The biaxial strain in the (110) plane at which the minimum direct gap of Zr2HfTiO8 (I-42m) attains 3.48 eV, within 0.01 eV, was located by means of PBE calculations in Quantum ESPRESSO. The crystal structures used in these calculations had previously been relaxed with PBEsol. Runs are available at -3, -2, -1 and 0 % and at no other settings.

The search started at 0 %, where the value obtained was 3.64 eV. An extreme setting was used for the first run, and its value exceeded the target. The remaining candidates therefore all lay to one side of it. Moving to −2 % gave 3.54 eV.

A linear estimate based on the last two runs places the target near −3.2 %. We therefore calculated at −3 %, the closest available setting, and obtained 3.48 eV. With this value inside the tolerance, the search was concluded.